Among 12 crystals of space group P6_3mc that contain carbon, one with an elastic constant C33 of 448.69 GPa, within 8.00 GPa, was sought by calculating candidates in sequence with the unnamed plane-wave code and PBE.

The mean nearest-neighbour distance of each candidate is known from earlier calculations and is listed in the following table.

| candidate | mean nearest-neighbour distance (Å) |
|---|---|
| WSiC2 | 1.943 |
| SnC | 2.201 |
| MoSiC2 | 1.937 |
| HfSiC2 | 1.959 |
| ScNbInC | 2.435 |
| NbSiC2 | 1.967 |
| SiC | 1.895 |
| WC | 2.011 |
| SiSnC2 | 1.966 |
| TaC | 2.088 |
| TiNbAlC | 2.322 |
| ZrSiC2 | 1.963 |

Among crystals of space group P6_3mc that contain carbon, a larger mean nearest-neighbour distance has mostly gone with a lower elastic constant C33 in earlier results. This guided the choice of candidates.

A first calculation for SnC gave 274.57 GPa. With the result too low, a smaller mean nearest-neighbour distance was called for, and SiC (1.895 Å) came next, giving 531.97 GPa. A straight line through the last two results put the target at a mean nearest-neighbour distance of about 1.994 Å. Of the remaining candidates, WC came nearest (2.011 Å) and gave 451.96 GPa. Its value matches the target of 448.69 GPa within the tolerance, so this is the crystal I was looking for.